# Finding a crystal with a set electron affinity among films with (100) faces

This section searches 13 films with (100) faces for an electron affinity of 4.100 eV, within 0.100 eV. Each candidate is calculated in turn with HSE06@PBE in GPAW 26.7.0. The structures used here come from an earlier relaxation with PBEsol. Earlier calculations give the band gap for every candidate. They are listed below.

```
candidate          crystal structure             film  band gap (eV)
BaZnAsF(100)                  P4/nmm            8.4 Å            1.7
Pb6TeSe2S3(100)                 C2/m           19.2 Å            0.6
Ga2O3(100)                      C2/m           11.9 Å            4.0
Al5As2P3(100)                   Imm2            5.9 Å            1.0
BaIF(100)                     P4/nmm            9.2 Å            4.6
Li2SnO3(100)                  Cmc2_1            5.0 Å            4.1
RbGeCl3(100)                  P2_1/m           21.9 Å            4.6
AlGaAg2As2I2(100)                 C2            6.1 Å            1.8
PbClF(100)                    P4/nmm            8.1 Å            4.9
In2PBr(100)                   Pmn2_1            4.1 Å            1.4
MgGeN2(100)                   Pna2_1           13.7 Å            2.7
AlGa4N5(100)                     I-4           14.1 Å            0.8
Si5Sn(100)                     I-4m2  5.9 Å, H-capped            1.7
```

For films with (100) faces, earlier results link band gap and electron affinity. A higher value of one mostly comes with a lower value of the other. The choice of candidates follows this.

1. The first candidate is AlGa4N5(100). Its electron affinity comes out as 5.555 eV.
2. Too high a value calls for a larger band gap. The next candidate is MgGeN2(100), at 2.7 eV. The result is 3.057 eV.
3. A linear estimate from the last two results gives a band gap of about 1.9 eV. The closest remaining candidate is AlGaAg2As2I2(100), with 1.8 eV. Its result is 3.363 eV.
4. This result is too low. A crystal with a smaller band gap is therefore next. This is Al5As2P3(100), with a band gap of 1.0 eV. It gives 4.976 eV.
5. The last two results define a straight line. It reaches the target at a band gap of about 1.4 eV. In2PBr(100) is nearest among those left, at 1.4 eV, and it gives 4.125 eV.

This value is close enough to the target. No further crystal is checked.